### Which of the point defects in crystals that contain silicon has the wanted substitution energy

The task: among 12 point defects in crystals that contain silicon, find a crystal with a substitution energy of 3.022 eV, within 0.100 eV. The unnamed code with PBEsol calculates one candidate after another. For each candidate, the distance to the site's neighbours is already known from earlier calculations:

| candidate | crystal structure | defect | mean distance to neighbours (Å) |
|---|---|---|---|
| ZnCdSi2P4 | I-4 | Hg-doped, cell of 40 atoms | 2.52 |
| Si2GeN4 | Pm | Ce-doped, cell of 42 atoms | 2.15 |
| Si2GeSnC2 | I-4m2 | Bi-doped, cell of 30 atoms | 2.53 |
| SiGeSn2O8 | Imm2 | In-doped, cell of 48 atoms | 2.10 |
| ZnAg2SiS4 | Pc | Cu-doped, cell of 32 atoms | 2.26 |
| TiTaSi4 | Amm2 | Sc-doped, cell of 30 atoms | 2.68 |
| ZrTiSi4 | Amm2 | Mo-doped, cell of 30 atoms | 2.66 |
| SiO2 | P4_2/mnm | As-doped, cell of 24 atoms | 1.93 |
| Ti2NiPtSi2 | Pmn2_1 | Pd-doped, cell of 24 atoms | 2.69 |
| SiGeSnN4 | Pm | In-doped, cell of 28 atoms | 2.06 |
| SiC | R3m | Sn-doped, cell of 40 atoms | 2.07 |
| GaCuSiSe4 | I-4 | Zn-doped, cell of 35 atoms | 2.43 |

Earlier results for point defects in crystals that contain silicon guide the search. In these crystals, the substitution energy is mostly lower when the distance to the site's neighbours is larger. For Hg-doped ZnCdSi2P4, the first candidate, the calculated substitution energy is 0.372 eV. Too low, so we pick a crystal with a smaller distance to the site's neighbours, namely In-doped SiGeSn2O8 at 2.10 Å. It yields 2.281 eV. A straight line through the last two results puts the target at a distance to the site's neighbours of about 1.94 Å. Among the crystals left, As-doped SiO2 comes nearest with 1.93 Å, and it gives 6.782 eV. A linear estimate from the last two results points to a distance to the site's neighbours near 2.07 Å. The closest remaining candidate is Sn-doped SiC (2.07 Å), which yields 3.063 eV. That matches the target of 3.022 eV, and the search stops after four runs.